At which strain along [010] under uniaxial stress does the transverse strain of InWO4 (Cmmm) come to 0.212 %, within 0.040 %? To answer this, PBEsol calculations are run in VASP at several settings. Calculations are possible at -2, -1, +1 and +2 %. Settings in between these values are not covered.

A first run is made at −2 %. It gives 0.454 %.

A result that is too high can be corrected with a known relation, namely that a crystal that is stretched in one direction usually shrinks across it. Following it, the search continues at −1 %, which gives 0.214 %. That is close enough to the target of 0.212 %, and the search stops after two runs.